At what biaxial strain in the (001) plane does Sr2HfTiO6 (Amm2) reach a band gap of 2.69 eV, within 0.01 eV? To find out, I run calculations with PBE in CP2K. The crystal structures had been relaxed with PBEsol before these calculations. The setup allows runs at -2.4, -1.6, -0.8 and 0 %, with no settings in between or beyond these.

Starting at 0 %, the calculation gives 2.64 eV. The value from the first run, taken at an end of the range, was too low. The settings left to try all lie on the same side of it. Of these, -0.8 % is next, with a result of 2.69 eV. The target of 2.69 eV is now met within the tolerance, so the search ends after two runs.